Screening crystals of space group P-6 for a given density

Among 10 crystals of space group P-6, we look for a density of 11.199 g/cm³ within 0.200 g/cm³, calculating one candidate after another with PET-OMat-S in UPET. For every candidate, the mean atomic mass is known beforehand and given below.

```json
[
  {"candidate": "ZrMoN2", "mean atomic mass (u)": 53.8},
  {"candidate": "CdW6SiSe6", "mean atomic mass (u)": 122.7},
  {"candidate": "Ca6Ag6As5P", "mean atomic mass (u)": 71.8},
  {"candidate": "TaNb2Cr3C6", "mean atomic mass (u)": 49.6},
  {"candidate": "VW2N3", "mean atomic mass (u)": 76.8},
  {"candidate": "TaNb2V3C6", "mean atomic mass (u)": 49.3},
  {"candidate": "Ca3Hg3As2P", "mean atomic mass (u)": 100.3},
  {"candidate": "GaNi6SnP", "mean atomic mass (u)": 63.5},
  {"candidate": "TaMoN2", "mean atomic mass (u)": 76.2},
  {"candidate": "TiPt6Si2", "mean atomic mass (u)": 141.6}
]
```

In earlier results for crystals of space group P-6, the mean atomic mass and the density mostly rose together, with a higher mean atomic mass matching a higher density. This informs which candidate comes next.

The first candidate is VW2N3, and its density comes out as 12.188 g/cm³. To bring the value down, the next candidate has a lower mean atomic mass. This is Ca6Ag6As5P at 71.8 u, giving 5.527 g/cm³. Too low. The next choice is TaMoN2, whose mean atomic mass of 76.2 u is higher, and its result is 11.332 g/cm³. That meets the target of 11.199 g/cm³ within the tolerance. The search ends here, after three runs.